### Finding the thickness of a film with (010) faces that gives Zr2HfTiN2 (Amm2) a target density of states near the Fermi level

For Zr2HfTiN2 (Amm2), the density of states near the Fermi level should come to 0.753 states/eV per atom, within 0.008 states/eV per atom. Calculations with PBEsol in VASP determine the thickness of a film with (010) faces needed. Calculations are available only at the following settings: 3.8, 7.6, 11.4 and 15.2 Å.

The first run, at 11.4 Å, gives 0.819 states/eV per atom. This is too high, and one run does not show which way to go. A second run at 7.6 Å gives 0.902 states/eV per atom. Since the last step led away from the target, we turn to 15.2 Å and obtain 0.752 states/eV per atom. That falls within the tolerance, which ends the search. It took three runs in total.